Using GPAW 26.7.0 with PBE, the Young's modulus is calculated for one of 11 crystals that contain barium after another, until one comes within 7.00 GPa of 57.16 GPa. The table below lists the formation energy of each candidate, taken from earlier calculations.

| candidate | structure | formation energy (eV/atom) |
|---|---|---|
| BaSrMgWO6 | F-43m | -2.7202 |
| BaZn2TeC | P3m1 | -0.0204 |
| Ba2ZrTiO6 | P4mm | -3.1609 |
| BaAlGa | P-6m2 | -0.3424 |
| Ba2TiPbO6 | P4mm | -2.3645 |
| BaSrCd4As4 | C2/m | -0.6324 |
| BaCeO2F2 | R3m | -3.4643 |
| Ba2TiNbO6 | Fm-3m | -2.9718 |
| Ba2NbBiO6 | Fm-3m | -2.4430 |
| BaAuBi | P6_3/mmc | -0.8202 |
| BaSrCl4 | Pmmn | -2.5787 |

Among crystals that contain barium, a higher formation energy has mostly gone with a lower Young's modulus in earlier results. That is a useful guide for picking the next candidate.

The first crystal calculated is BaZn2TeC. Its Young's modulus is 48.07 GPa.

That is too low, so the next candidate has a lower formation energy: BaAlGa, with -0.3424 eV/atom. It gives 59.78 GPa.

This crystal is within the tolerance, and the search is complete.